A search among crystals of space group Amm2 that contain nitrogen for a chosen formation energy

Here the question is which of 9 crystals of space group Amm2 that contain nitrogen reaches a formation energy of -0.2803 eV/atom, give or take 0.0200 eV/atom. The formation energy is computed for one candidate at a time, with PBE+D3(BJ) in VASP. The volume per atom of each candidate is known from earlier calculations and is listed in the table below.

| candidate | volume per atom (Å³) |
|---|---|
| GaAlN2 | 12.49 |
| Al2B3AsN6 | 10.98 |
| Ga2PN | 16.33 |
| Al2B4P3N3 | 13.34 |
| Ga2B4P3N3 | 14.10 |
| B6PN5 | 10.00 |
| B6AsN5 | 10.04 |
| AlB5P3N3 | 11.79 |
| B6SbN5 | 10.41 |

Earlier results for crystals of space group Amm2 that contain nitrogen show that those with a larger volume per atom mostly have a higher formation energy, and we use this to guide the choice. Starting with Ga2B4P3N3, we obtain -0.0642 eV/atom. The result lies above the target, so we pick GaAlN2, whose volume per atom of 12.49 Å³ is smaller. Its result is -0.5879 eV/atom. We next take Al2B4P3N3, whose volume per atom of 13.34 Å³ is closest to the linear estimate of 13.44 Å³ from the last two results. It gives -0.2725 eV/atom. This crystal therefore meets the target of -0.2803 eV/atom, and the search is complete.